Candidates among crystals that contain rhodium for a required density of states near the Fermi level

A density of states near the Fermi level of 1.78 states/eV per atom, to within 0.04 states/eV per atom, is sought among 8 crystals that contain rhodium. One candidate at a time is calculated with vdW-DF-C09 in SIESTA 5.4.2. Structural relaxation was carried out in advance with PBEsol.

The mean atomic mass of each candidate is already known and is listed below.

| candidate | mean atomic mass (u) |
|---|---|
| Co2Rh (I4/mcm) | 73.59 |
| CoRh3 (Cmmm) | 91.92 |
| V3Rh (Pm-3n) | 63.93 |
| NiAgRh6 (P-6m2) | 98.00 |
| PtRhMo6 (Pm-3) | 109.21 |
| Ni2Cu2Rh (I4/mmm) | 69.48 |
| Ti2CuRh (P4/mmm) | 65.55 |
| TiAl2Rh (Pmc2_1) | 51.19 |

In earlier results for crystals that contain rhodium, the mean atomic mass and the density of states near the Fermi level mostly rise together: a higher mean atomic mass is accompanied by a higher density of states near the Fermi level. The choice of candidates follows this trend.

The search is begun with V3Rh, for which 0.80 states/eV per atom is obtained. Too low a value calls for a higher mean atomic mass, and NiAgRh6, with 98.00 u, is calculated next, yielding 1.76 states/eV per atom. NiAgRh6 meets the target with 1.76 states/eV per atom, after two runs.